The task is to find the strain along [100] under uniaxial stress that gives Ta3NbP4 (Pm) a mean nearest-neighbour distance of 2.492 Å within 0.001 Å. Each run is a PBE calculation in GPAW. We can run the calculations at -2.4, -1.2, 0, +1.2 and +2.4 % and at no other setting.

I started at 0 %, which gives 2.498 Å. So far the value is too high. The next setting follows from the fact that stretching a crystal usually moves its atoms apart, which points to -2.4 %. Its result is 2.492 Å. That is within the tolerance, so the search stops here.